How to pick, from crystals that contain indium, a crystal with a given band gap

Here we search among 11 crystals that contain indium for a crystal with a band gap of 1.0 eV, give or take 0.1 eV. Each candidate is calculated separately with r2SCAN in VASP. Before these calculations, the crystal structures had already been relaxed with a different method, PBEsol.

For each candidate the mean atomic mass is known in advance, as the following table shows.

| candidate | mean atomic mass (u) |
|---|---|
| YSc2In2N5 (R3m) | 47.85 |
| Al5Ga2InAs6P2 (Pm) | 56.29 |
| Al2GaInO6 (Pm) | 33.45 |
| Sc2InN3 (Pmmm) | 41.13 |
| LaV2InO8 (I-4m2) | 40.30 |
| In5Ni6Cu (Pmm2) | 82.48 |
| AlIn3O6 (R3) | 46.74 |
| Al2In2SbAs3 (C2) | 78.77 |
| AlIn3N4 (Pm) | 53.43 |
| TiIn (Imma) | 81.34 |
| InCuSn2O6 (Pmm2) | 51.18 |

We can let earlier results guide the search. Among crystals that contain indium, those with a higher mean atomic mass have mostly shown a smaller band gap.

For AlIn3O6, the first candidate, the result is 2.4 eV.

To bring the value down toward the target, we pick a crystal with a higher mean atomic mass, namely Al2In2SbAs3 with 78.77 u. It yields 1.0 eV.

So this is the crystal we were looking for, with a result close enough to 1.0 eV. The search took two runs.